**Progress report: searching crystals that contain bismuth for a given Debye temperature**

The question is which of 13 crystals that contain bismuth has a Debye temperature of 233.8 K, within 8.0 K. I answer it by calculating the candidates one after another with PBEsol in the unnamed plane-wave code.

The following table lists the known mean atomic mass for each candidate.

\begin{tabular}{lrr}
\hline
candidate & structure & mean atomic mass (u) \\
\hline
Sc2BiF9 & Cmmm & 39.16 \\
K2BiSbTe4 & C2/m & 114.92 \\
Li4Ag2PbBi & R3m & 82.46 \\
CaLiBi & P4/nmm & 85.33 \\
AgBiPCl & Pmn2\_1 & 95.82 \\
InBi & zinc blende & 161.90 \\
TaNbBi2O8 & P2 & 68.32 \\
Gd4BiSbN4 & P4/mmm & 101.58 \\
SrBiClO2 & Cmcm & 72.81 \\
CaCdBiF & P4/nmm & 95.12 \\
Ga2In2Bi3As & Pmm2 & 133.87 \\
YBi3Se2O4 & Amm2 & 93.78 \\
Ba3Na3Bi2P & P-6 & 103.32 \\
\hline
\end{tabular}

For crystals that contain bismuth, the Debye temperature is mostly lower where the mean atomic mass is higher, according to earlier results. This guided my choice.

1. The first candidate is TaNbBi2O8, with a Debye temperature of 360.8 K.
2. Above target, so the next candidate is K2BiSbTe4, with a higher mean atomic mass of 114.92 u. It gives 173.5 K.
3. A straight line through the last two results puts the target at a mean atomic mass of about 99.92 u. Of the remaining candidates, Gd4BiSbN4 comes nearest (101.58 u), and it gives 182.3 K.
4. Since the result is too low, I moved to CaLiBi, whose mean atomic mass is lower at 85.33 u. The result is 237.1 K.

I therefore ended the search here, since this is the crystal I set out to find.